### Search for the biaxial strain in the (001) plane that yields a specified minimum direct gap in SnO2 (I4_1/amd)

Runs at different values of the biaxial strain in the (001) plane were performed with PBEsol in VASP in order to bring the minimum direct gap of SnO2 (I4_1/amd) to 1.782 eV, within 0.006 eV. Only the settings -1.2, 0, +1.2 and +2.4 % could be sampled in the runs.

The first calculation, at 0 %, gives 1.864 eV. A second run is required because the first value lies above the target and a single point does not indicate the direction. At +2.4 %, 1.778 eV is obtained. Since the deviation from 1.782 eV is within the tolerance, this setting was accepted and the search was terminated after two runs. The setting that would give exactly 1.782 eV is estimated by interpolation to be about +2.29 %.